**Finding the share of As replaced by P that gives K2NaAlAs2 (Ibam) a target mean nearest-neighbour distance**

Which share of As replaced by P gives K2NaAlAs2 (Ibam) a mean nearest-neighbour distance of 2.8281 Å, within 0.0050 Å? We address this with PBE calculations in the unnamed code. Calculations are available only at 0, 25, 50, 75 and 100 %.

The initial setting is 100 %. It yields 2.7992 Å. Starting from the end of the range gives a value that falls short of the target. All remaining settings lie on one side. The next choice is 75 %, giving 2.8126 Å. A linear estimate places the target near 46 %. The closest available setting is 50 %. The run gives 2.8303 Å. This is within the tolerance, so no further run is needed.